## A crystal with a target minimum direct gap among crystals of space group Imm2

A minimum direct gap of 3.720 eV, within 0.100 eV, is the target. The 10 candidates are crystals of space group Imm2, and each is calculated individually with LDA in VASP 6.6.1. Earlier calculations give the volume per atom of every candidate. These values are collected in the table below.

| candidate | volume per atom (Å³) |
|---|---|
| SrCaTi2O6 | 11.2 |
| CrWMo2O12 | 13.2 |
| SrCaHf2O6 | 12.7 |
| LaScAl2O6 | 10.0 |
| MgZn2O3 | 11.4 |
| SrCaZr2O6 | 13.0 |
| WMo2TeO12 | 13.4 |
| BaSrZr2O6 | 13.9 |
| Al2Ga2InAs5 | 23.3 |
| Si2Ge3Sn | 22.9 |

Earlier results for crystals of space group Imm2 point to a relation between volume per atom and minimum direct gap. A larger volume per atom mostly comes with a smaller minimum direct gap. The search is guided by this relation.

1. Beginning with BaSrZr2O6, the calculated minimum direct gap is 3.582 eV.
2. A result that is too low calls for a smaller volume per atom. The candidate WMo2TeO12 has 13.4 Å³. It yields 1.153 eV.
3. The result for WMo2TeO12 moved away from the target, against the rule of thumb. The volume per atom is therefore not all that counts. Being below the target, this calls for a candidate with a smaller volume per atom. LaScAl2O6, at 10.0 Å³, gives 3.675 eV.

This value is within the tolerance. The search thus ends after three runs with this crystal.